For HfFeGe (P-62m), we look for the biaxial strain in the (10-10) plane that brings the volume per atom to 14.528 Å³, within 0.020 Å³. The runs are done with PBEsol in the unnamed code. Runs can only be done at -3, -2, -1 and 0 %. Nothing in between is available.

The search begins at 0 %, with a result of 14.697 Å³.
So far the result is too high. It is known that stretching a crystal usually gives it more volume. This points to −2 % as the next setting, and it gives 14.383 Å³.
Joining the last two results by a straight line gives about −1.1 % for the target. At −1 %, the nearest setting, the result is 14.538 Å³.
The target of 14.528 Å³ is met within the tolerance, and the search finishes after three runs.